For Zr3Cu4Si2 (P-62m), the question is which share of Cu replaced by Pd brings the mean nearest-neighbour distance to 2.489 Å, within 0.004 Å. Runs with PBEsol in VASP settle it. Only a discrete set of settings can be examined here, namely 0, 25, 50, 75 and 100 %.

The first run, at 75 %, gives 2.556 Å. This is too high, and a single run does not tell us in which direction to move, so a second run is made at 25 %. It gives 2.505 Å.

A linear estimate from the last two runs places the target near 9 %. We take the nearest available setting, 0 %, and obtain 2.489 Å. This is close enough to the target, and no further run is needed.

For reference, the runs are gathered below in the sequence in which they were performed.

| share replaced (%) | mean nearest-neighbour distance (Å) |
|---|---|
| 75 | 2.556 |
| 25 | 2.505 |
| 0 | 2.489 |